This part records a search among 12 crystals of space group Pa-3 for a longitudinal speed of sound of 4.03 km/s, within 0.10 km/s. Each candidate was calculated on its own with PET-OMAD-S in UPET 0.3.1.

From earlier calculations I already have the mean nearest-neighbour distance of every candidate. They are listed here:

\begin{tabular}{lr}
\hline
candidate & mean nearest-neighbour distance (Å) \\
\hline
NiP2 & 2.2113 \\
RuSe2 & 2.4589 \\
OsS2 & 2.2793 \\
NiAs2 & 2.3739 \\
SnO2 & 2.0871 \\
FeTe2 & 2.5595 \\
PtSb2 & 2.6782 \\
RuTe2 & 2.6462 \\
RuS2 & 2.2424 \\
OsSe2 & 2.4646 \\
RhSe2 & 2.4835 \\
PtP2 & 2.2548 \\
\hline
\end{tabular}

The choice of candidates follows earlier results for crystals of space group Pa-3: there, those whose mean nearest-neighbour distance is larger mostly have a longitudinal speed of sound that is lower. First I calculated FeTe2 and got 4.97 km/s. That is too high, so I moved to a crystal with a larger mean nearest-neighbour distance: PtSb2, at 2.6782 Å. It gave 4.03 km/s. That matches the target of 4.03 km/s within the tolerance, which makes this crystal the one sought. The search took two runs.